We look for the share of Sc replaced by Y that brings the longitudinal speed of sound of ScN (rock salt) to 9.06 km/s, with a tolerance of 0.10 km/s. Each run uses PBEsol in VASP 6.6.1. For this task, you pick your runs from 0, 25, 50, 75 and 100 % and from nothing else.

The first run, at 75 %, gives 7.96 km/s. The value is below the target. A single run gives no direction, so you try 25 % next and get 9.09 km/s. This lies within the tolerance, so the search stops. Between the runs, the value would hit exactly 9.06 km/s near 26.3 %.